Of 11 crystals of four elements, one is sought whose longitudinal speed of sound comes to 5.74 km/s, within 0.10 km/s. Each candidate is calculated in turn with PET-MAD-S 1.6 in UPET 0.3.1. The following table lists the volume per atom for every candidate, taken from earlier calculations.

| candidate | volume per atom (Å³) |
|---|---|
| Si3GeSn2N8 (Pm) | 12.48 |
| ZnCdSeS (Pmm2) | 23.92 |
| Al2InB3N6 (P31m) | 8.90 |
| Pb4TeSeS2 (P2/m) | 29.50 |
| LaPb2PS6 (C2/m) | 24.06 |
| K3Mg2CdF9 (P-3m1) | 13.82 |
| Hf2Ge3SnN8 (Pm) | 14.48 |
| Th2BrN2Cl (P2_1/m) | 20.59 |
| Al2GaIn2P5 (R3m) | 22.49 |
| Ga3InSb2As2 (P3m1) | 27.28 |
| Si5Ge5SnC (Pm) | 20.31 |

For crystals of four elements, earlier results link a larger volume per atom to a lower longitudinal speed of sound in most cases. The choice of the next candidate follows this trend.

1. Starting with ZnCdSeS, the result is 4.24 km/s.
2. To raise the result, a crystal with a smaller volume per atom is taken: Si5Ge5SnC (20.31 Å³). Its result is 5.77 km/s.

The result lies within the tolerance, so this crystal is the one sought. The search took two runs.